Solution: choosing the pressure that gives MgCd2SnO4 (P4mm) its wanted lattice parameter a

Problem: at which pressure does the lattice parameter a of MgCd2SnO4 (P4mm) reach 3.92 Å, within 0.01 Å? Calculations with PBE in the unnamed plane-wave code answer this. Only the following settings are available: 0, 2.5, 5, 7.5 and 10 GPa.

At 0 GPa, the first run gives 4.02 Å. Next step: 5 GPa, chosen because the value is too high and pressure usually shortens the lattice parameters. This run gives 3.94 Å. Further in the same direction, at 10 GPa, the result is 3.90 Å. By a linear estimate from the last two runs, the target lies near 7.5 GPa. The closest setting available, 7.5 GPa, gives 3.92 Å. That result is close enough to the target of 3.92 Å, and the search stops after four runs.